The task is to find which of 14 crystals that contain tellurium has a refractive index of 2.33, within 0.02. Single-candidate runs with PBEsol in the unnamed code are used.

Earlier calculations give the following values of the minimum direct gap for the candidates.

```
candidate	structure	minimum direct gap (eV)
Mg2Zn2CdTe5	I-4m2	1.3
NaAlTe2	I-42d	2.2
Th2TeN2	I4/mmm	1.5
MgZn5Te6	Pmm2	1.3
MgTe	zinc blende	2.3
SrTe	rock salt	2.3
Mg2PbTe2Se	Cm	1.5
MgSn2TeO6	Fm-3m	2.2
Li2Te	antifluorite	3.1
Mg4Te3S	Cm	1.8
MgCdTe2	Pmc2_1	1.5
TeO2	P2_12_12_1	3.0
Li2ZnGeTe2Se2	P1	1.5
Mg2BeCd2Te5	R3m	1.4
```

For crystals that contain tellurium, earlier results indicate that the refractive index is mostly lower when the minimum direct gap is larger. This is used to select candidates. The first candidate is MgZn5Te6. Its refractive index comes out as 2.90. The value is above the target. The next candidate, TeO2, has a larger minimum direct gap (3.0 eV) and gives 2.33. With a deviation from 2.33 inside the tolerance, this crystal is the one sought.